# Finding the pressure that gives ZrSe2 (CdI2 type) the desired mean nearest-neighbour distance

The search described below seeks the pressure at which ZrSe2 (CdI2 type) has a mean nearest-neighbour distance of 2.6879 Å, within 0.0007 Å, with every run done with r2SCAN+rVV10 in VASP. Runs are available at 0, 0.5, 1 and 2 GPa and at no other settings, which means the setting in question can only be one of these.

At 0 GPa, the first value obtained is 2.6935 Å. It is known that pressure usually brings the atoms closer together. With the current value too high, this pointed the search toward 0.5 GPa, and the run there gave 2.6898 Å. The last step went in the right direction but not far enough, so the next run goes further, to 1 GPa, and gives 2.6862 Å. Although 2.6879 Å falls between the results of the adjacent settings 0.5 GPa and 1 GPa, neither lies within the tolerance, so the search ends without a match. The best available setting is 1 GPa, giving 2.6862 Å, and interpolating linearly between the two results gives about 0.76 GPa.